Selecting from crystals of space group Fmm2 that contain oxygen by band gap

Our task is to find, among 8 crystals of space group Fmm2 that contain oxygen, a crystal with a band gap of 2.5 eV, within 0.1 eV. Each candidate is calculated in turn with PBEsol, using GPAW. The following table summarises the formation energy for all candidates, as obtained in earlier calculations.

```
candidate   formation energy (eV/atom)
HfSi3O8                          -2.85
Si3GeO8                          -2.43
Y3GeN3O2                         -1.96
Si3SnO8                          -2.36
TiSi3O8                          -2.81
Al4TeSeO2                        -0.89
BaZrHfSnO6                       -2.95
La3GeN3O2                        -1.87
```

Earlier results for crystals of space group Fmm2 that contain oxygen show that those with a higher formation energy mostly have a smaller band gap, and this guides our choice among the candidates.

1. Beginning with TiSi3O8, we find a band gap of 4.3 eV.
2. This is too high, so a crystal with a higher formation energy is chosen next: Y3GeN3O2, with a formation energy of -1.96 eV/atom. It gives 2.3 eV.
3. To raise the result, a candidate with a lower formation energy is selected: Si3SnO8 (-2.36 eV/atom), giving 3.5 eV.

At this point the search can go no further. The rule we have followed, together with what the calculations have shown, puts the formation energy of the wanted crystal somewhere between -2.36 eV/atom and -1.96 eV/atom, yet none of the remaining candidates lies there. Of everything computed in the three runs, the value for Y3GeN3O2 came closest, at 2.3 eV.